Here we have 8 crystals that contain selenium, and we want the one whose density of states near the Fermi level is 0.717 states/eV per atom, within 0.020 states/eV per atom. We'll compute density of states near the Fermi level candidate by candidate with PW91 in SIESTA. For the structures, we started from ones relaxed with rev-vdW-DF2. For guidance, this is the known mean atomic mass of each candidate:

```
candidate,structure,mean atomic mass (u)
VPtTe2Se2,P2/m,109.86
TiWSe2S2,P3m1,75.63
NbPtTe2Se2,P2/m,116.85
ZrWSeS3,P3m1,75.04
PtWTe2Se2,P2/m,132.01
TiReSe2S2,P3m1,76.02
ReMoSe4,P-6m2,99.67
In4Se3,R-3m,99.46
```

In crystals that contain selenium, the trend from earlier results is that the density of states near the Fermi level is mostly higher where the mean atomic mass is higher. We'll let that guide the choice.

1. First up is VPtTe2Se2: 0.616 states/eV per atom.
2. This is too low. A crystal with a higher mean atomic mass is next. This is NbPtTe2Se2, with a mean atomic mass of 116.85 u. It gives 0.706 states/eV per atom.

This crystal fits, and the search ends after two runs.